# A search over the strain along [110] under uniaxial stress for a target volume per atom in V5SiB2 (I4/mcm)

The question here is at which strain along [110] under uniaxial stress the volume per atom of V5SiB2 (I4/mcm) reaches 11.200 Å³, within 0.010 Å³. Calculations with r2SCAN in the unnamed code answer it. Since the calculations can only be done at -2, -1, 0, +1 and +2 %, the question really comes down to which of these settings gets closest.

I started at 0 %, which gives 11.067 Å³.
The current result is too low, and stretching a crystal usually gives it more volume. Putting those two together, the next setting to try was +1 %. It gave 11.131 Å³.
The last two points, joined by a straight line, hit the target at about +2.1 %. The nearest setting to that is +2 %, which comes out at 11.195 Å³.
That is close enough to 11.200 Å³, so no further runs were needed.